To find a crystal among 10 crystals of two elements whose minimum direct gap is 0.52 eV, within 0.08 eV, we run PBE+D3 calculations in GPAW for one candidate at a time. The following table gives the volume per atom of the candidates, as found in earlier calculations.

```
candidate    structure  volume per atom (Å³)
HgTe            P3_121                30.947
InSe             P-6m2                29.800
GaAs       zinc blende                23.494
ZnS        zinc blende                19.450
Cu2Se             R-3m                19.854
ZnTe            P6_422                25.452
CdCl2             R-3m                25.270
SnS2         CdI2 type                23.262
AlAs          wurtzite                23.176
CdTe            P6_422                30.575
```

Earlier results help here. Among crystals of two elements, those whose volume per atom is larger mostly have a minimum direct gap that is smaller, and this guides the choice. Starting with CdTe, we obtain 0.35 eV. The value lies below the target, so the next candidate should have a smaller volume per atom. We choose InSe (29.800 Å³) and obtain 0.26 eV. Here the rule of thumb fails: InSe lies further from the target, which shows that the volume per atom is not the only factor. Being below the target, this points to a smaller volume per atom, so we try ZnTe at 25.452 Å³. It yields 0.53 eV. It matches the target of 0.52 eV, and the search stops with this crystal.